**Searching crystals that contain gallium for a target shear modulus**

The question is which of 14 crystals that contain gallium comes within 1.0 GPa of a shear modulus of 110.1 GPa. Calculations with PBE+D3(BJ) in GPAW check one candidate at a time. The volume per atom of each candidate is known from earlier calculations and appears below.

```
candidate    structure  volume per atom (Å³)
GaIn3P4          P-43m                 24.16
Ga3InSe2S2        P3m1                 24.28
Ga4Te3Se          P3m1                 28.60
AlGaTeSe          P3m1                 27.30
GaIn3Te2Se2       P3m1                 30.62
GaInSe2         P6_3mc                 26.84
GaInTeSe          P3m1                 29.51
GaSe            P6_3mc                 24.59
GaB3P4           P-43m                 13.60
GaSe               R3m                 24.55
GaIn3Se4            Cm                 27.90
GaIn3Se4          P3m1                 28.02
Ga4AsP3          P-43m                 21.25
Ga2TeSe         P6_3mc                 27.30
```

Earlier results on crystals that contain gallium guide the selection. Where the volume per atom is larger, the shear modulus is mostly lower.

The candidate GaSe (R3m) goes first and gives 19.6 GPa. Since the value is too low, we choose GaB3P4, whose volume per atom is smaller at 13.60 Å³. Its result is 110.5 GPa. This is the crystal sought. The search takes two runs in all.